Using LAK in VASP, we look through 14 crystals that contain silicon one by one for a minimum direct gap of 4.420 eV, within 0.200 eV. Structures were not relaxed in these runs but taken from a prior relaxation with PBEsol.

We already have the mean atomic mass for all the candidates. It is given in the table below.

```
candidate	mean atomic mass (u)
SrSiGePbO6 (Pmmm)	49.15
SiCO4 (P2_1)	17.35
Si3N4 (Fd-3m)	20.04
Si7Ge2Sn (R3m)	46.06
SiGeO4 (P2)	27.45
HfSiO4 (P2)	45.10
CaLi2SiO4 (I-42m)	18.25
Na2MoSiO6 (R-3)	26.60
SiO2 (P1)	20.03
TiSiO4 (Cmmm)	23.32
SiO2 (Ima2)	20.03
CrSi2 (P6_422)	36.06
HfIn2SiO7 (Cm)	49.84
SiO2 (fluorite)	20.03
```

For crystals that contain silicon, previous results suggest that the minimum direct gap is usually smaller when the mean atomic mass is higher. This steers the search.

A first calculation, for CaLi2SiO4, yields a minimum direct gap of 6.849 eV.

This is above the target, so we move to a crystal with a higher mean atomic mass, namely CrSi2 (36.06 u), which gives 0.967 eV.

The linear estimate from the last two results is a mean atomic mass of about 25.60 u. The closest remaining candidate is Na2MoSiO6, at 26.60 u, which gives 1.956 eV.

Since the value is too low, a crystal with a lower mean atomic mass comes next. That is SiO2 (P1), at 20.03 u, and it yields 6.279 eV.

The last two results, taken on a straight line, reach the target at a mean atomic mass of approximately 22.86 u. The candidate closest to this value is TiSiO4 (23.32 u), for which the result is 1.702 eV.

From a straight line through the last two results, the mean atomic mass we want is about 21.37 u. The nearest remaining candidate is Si3N4 (20.04 u), giving 4.447 eV.

This is the crystal in question, found after six runs.